A target elastic constant C33 among crystals of space group I-4m2 that contain phosphorus

We now seek, among 10 crystals of space group I-4m2 that contain phosphorus, a crystal with an elastic constant C33 of 72.62 GPa, allowing 2.00 GPa. The elastic constant C33 is obtained with LDA in CP2K for one candidate after another.

For each candidate, the formation energy is already known from previous calculations, and the table below gathers them.

| candidate | formation energy (eV/atom) |
|---|---|
| GaIn2Bi2P | −0.019 |
| Al2InAsP2 | −0.443 |
| GaIn2AsP2 | −0.250 |
| GaIn2Sb2P | −0.129 |
| Al2TlP3 | −0.335 |
| Ga2InAs2P | −0.287 |
| Al2InAs2P | −0.419 |
| Al2GaAs2P | −0.480 |
| AlB2AsP2 | −0.204 |
| Al3P2N | −0.779 |

Among crystals of space group I-4m2 that contain phosphorus, a higher formation energy has mostly gone together with a lower elastic constant C33 in earlier results, and the search makes use of this. Starting with Al3P2N, we find an elastic constant C33 of 138.92 GPa. This is too high, so the next candidate should have a higher formation energy: Al2GaAs2P, with a formation energy of −0.480 eV/atom. It gives 119.28 GPa. Since the value is too high, the next candidate is Ga2InAs2P, with a higher formation energy of −0.287 eV/atom. Its result is 112.24 GPa. To bring the value down, we move to a higher formation energy and take GaIn2Sb2P, at −0.129 eV/atom. The calculation gives 83.57 GPa. Joining the last two results by a straight line, we expect the target at a formation energy of about −0.069 eV/atom. Among those left, GaIn2Bi2P (−0.019 eV/atom) is nearest and gives 71.36 GPa. With this, the crystal that matches the target of 72.62 GPa has been found.